Finding a target effective hole mass among crystals that contain scandium

Using r2SCAN in VASP, we calculate the effective hole mass of 15 crystals that contain scandium one by one until one reaches 0.38 mₑ, within 0.03 mₑ. Values of the band gap for all candidates, known from earlier calculations, are given here.

```
candidate,band gap (eV)
LaLuScAlO6 (R3),4.42
Sc3Ga2N5 (I4/mmm),0.84
Sc2AlGaO6 (P-6m2),3.79
Y2Sc5InN8 (Pm),0.81
YSc2GaN4 (I4/mmm),0.91
Y6ScInN8 (P2/m),0.91
Y2ScAlN4 (I4/mmm),0.83
Y2Sc3Al2InN8 (Pmm2),1.11
Sc4InN5 (Immm),1.00
YScAl2N4 (C2/m),1.20
Sc3AlGa3N7 (Cm),1.56
YScAl2N4 (P4mm),0.63
ScAl2GaSe6 (R3),1.13
ScAgSe2 (P2_12_12_1),1.08
ScAg2BiS4 (P2/m),1.10
```

To choose among the candidates, we use what earlier results for crystals that contain scandium show: a larger band gap mostly comes with a larger effective hole mass.

First calculated is Y2Sc3Al2InN8, and the result is 0.44 mₑ.

That is too high, so the next candidate has a smaller band gap: YSc2GaN4, with 0.91 eV. It gives 0.42 mₑ.

The value is too high. A smaller band gap should help, so Y2Sc5InN8 (0.81 eV) is next. Its result is 0.48 mₑ.

The rule of thumb fails for Y2Sc5InN8, whose result lies further from the target. Something besides the band gap plays a part, and the search continues. Since the result lies above the target, we turn to a crystal with a smaller band gap. This is YScAl2N4 (P4mm), at 0.63 eV, and it gives 0.39 mₑ.

This is close enough to 0.38 mₑ, so this crystal is the answer to the search.